Here we ask which of 13 crystals of three elements comes within 0.30 g/cm³ of a density of 8.21 g/cm³. Calculations with PBE in VASP are run for one candidate after another.

We already know the mean atomic mass of all candidates, as the following table shows.

| candidate | mean atomic mass (u) |
|---|---|
| Sn2Te6C (C222) | 112.78 |
| ZnCdSi (P-6m2) | 68.62 |
| SrSnO3 (P4/mbm) | 50.87 |
| Al6GaAs7 (R3m) | 54.00 |
| NiRhRu2 (P3m1) | 90.94 |
| Mg4SiGe (R-3m) | 32.99 |
| MgGeO3 (R32) | 28.99 |
| TiCu2Ag (Heusler) | 70.71 |
| Al4NiPt (I422) | 60.28 |
| AgSbO2 (Pmc2_1) | 65.41 |
| NiCuS2 (P-6m2) | 46.59 |
| Hf2SiC (R-3m) | 99.27 |
| B3SbAs2 (Imm2) | 50.67 |

Earlier results for crystals of three elements show that those with a higher mean atomic mass mostly have a higher density as well. We use this to guide the choice among the candidates.

1. Our first calculation is for SrSnO3, with a result of 6.12 g/cm³.
2. Too low. The next candidate should have a higher mean atomic mass, so we pick TiCu2Ag, with 70.71 u, and get 8.12 g/cm³.

This is the crystal we were looking for.